Which of 16 crystals that contain aluminium has a band gap of 1.894 eV, within 0.200 eV? The band gap is calculated with revPBE in Quantum ESPRESSO, one candidate at a time. All structures entered the calculations already relaxed, the relaxation having been done with PBEsol. Each candidate's mean atomic mass is known from the outset and appears in the table below.

| candidate | mean atomic mass (u) |
|---|---|
| Al2AsP (R3m) | 39.96 |
| YAl2Ru3 (P6/mmm) | 74.35 |
| Y2Al3N5 (R-3m) | 32.88 |
| LaAl2BiO6 (I-42m) | 49.78 |
| YAl2GaN4 (P-42m) | 33.58 |
| AlGa2N3 (P6_3mc) | 34.74 |
| GaAlP2 (P3m1) | 39.66 |
| YAl2InN4 (Pmm2) | 39.21 |
| LiAlSi2O6 (C2/c) | 18.61 |
| LaScAl2O6 (R32) | 33.38 |
| NaLiAl2Si4O12 (C2) | 19.41 |
| AlInCu2O4 (P2/m) | 41.61 |
| AlGa5Sb3As3 (R3) | 80.47 |
| Sc2AlN3 (Immm) | 26.49 |
| Al4NiCu2Pt (P4/mmm) | 61.10 |
| AlInSbAs (Pmm2) | 84.62 |

For crystals that contain aluminium, earlier work suggests a general tendency: where the mean atomic mass is higher, the band gap is mostly smaller. The search makes use of this.

1. The first calculation, for AlInCu2O4, yields 1.118 eV.
2. The result falls short of the target, and the search turns to a lower mean atomic mass. The choice is LaScAl2O6, at 33.38 u, which yields 3.812 eV.
3. A linear estimate from the last two results gives a mean atomic mass of about 39.24 u. YAl2InN4 is nearest among those left. Its mean atomic mass is 39.21 u, and it gives 1.338 eV.
4. Since the value is too low, the next candidate should have a lower mean atomic mass. YAl2GaN4, with 33.58 u, gives 1.965 eV.

The result identifies this crystal as the one sought, which concludes the search.